The minimum direct gap of Ga3InSe2S2 (P3m1) is to be brought to 1.00 eV, within 0.01 eV, by choosing the pressure. Calculations use LDA in SIESTA. Structure relaxation had been done separately with PBE+D3(BJ). Only the settings 0, 1.5, 3 and 4.5 GPa are available for calculation.

The first run, at 0 GPa, gives 0.76 eV.

At the starting setting, which lies at one end of the range, the value came out too low. All remaining candidates lie on one side of this setting. Of these, 1.5 GPa was run next. Its result is 0.80 eV.

The last step moved toward the target without reaching it. Going further, the run at 3 GPa gives 0.90 eV.

A linear estimate from the last two runs places the target near 4.5 GPa. The run at 4.5 GPa, the nearest available setting, gives 1.01 eV.

The target is met within the tolerance. The search ends with this run.

The table below summarizes the runs described above in their original sequence.

```
pressure (GPa)  minimum direct gap (eV)
0                                  0.76
1.5                                0.80
3                                  0.90
4.5                                1.01
```